For CoMo2 (fluorite), a Fermi velocity of 3.45 ×10⁵ m/s is wanted, with a tolerance of 0.01 ×10⁵ m/s. The pressure is changed from run to run, and the Fermi velocity is calculated each time with AM05 in VASP. For this question, the settings at which runs can be carried out are 0, 4, 8 and 16 GPa, and no others.

To begin with, a calculation is made at 0 GPa. It gives 3.37 ×10⁵ m/s. The search was started at an extreme setting, and the result came out too low. Only one direction is left open. With 4 GPa, the next run yields 3.45 ×10⁵ m/s. The target is therefore met within the tolerance, and the search ends here after two runs.